Locating the share of In replaced by Sc at which In2O3 (C2/m) attains a required volume per atom

This section describes a search for the share of In replaced by Sc at which the calculated volume per atom of In2O3 (C2/m) equals 12.769 Å³ within 0.070 Å³. All runs used SevenNet-0 as implemented in SevenNet 0.13.0. Runs are available at 0, 33.3, 66.7, 83.3 and 100 % and at no other settings.

Starting at 33.3 %, we obtain 12.361 Å³. The result is under the target. A second calculation at 0 %, performed to find out which direction to follow, gives 12.788 Å³. As this falls within the tolerance, the search stops, having taken two runs in total.